The question is at which biaxial strain in the (001) plane the density of Mn2CoO3 (Immm) reaches 6.232 g/cm³, within 0.006 g/cm³. We answer it with PBEsol calculations in VASP. For this question, the choice is limited to -2.4, -1.6, -0.8 and 0 %, since those are the only settings at which runs are possible.

Run 1 is at -2.4 % and yields 6.307 g/cm³. The current value is too high, and stretching a crystal usually lowers its density. This points to -1.6 % as the next setting. The run gives 6.269 g/cm³. The last two runs suggest, by a straight line, a setting of about -0.82 %. At -0.8 %, the closest available, the result is 6.231 g/cm³. That result is close enough to the target, and the search ends.